Which biaxial strain in its plane brings the density of states near the Fermi level of TiTe2 (single layer) to 0.38 states/eV per atom within 0.01 states/eV per atom? r2SCAN runs in GPAW decide it. All structures had been relaxed with PBE before these calculations. Choice of setting is restricted to 0, +1.2, +2.4 and +3.6 %.

Beginning at 0 %: 0.40 states/eV per atom.

With the first run at an end of the range and its value too high, only one direction is left. Running +1.2 % gives 0.38 states/eV per atom.

This lies within tolerance. No further runs are needed.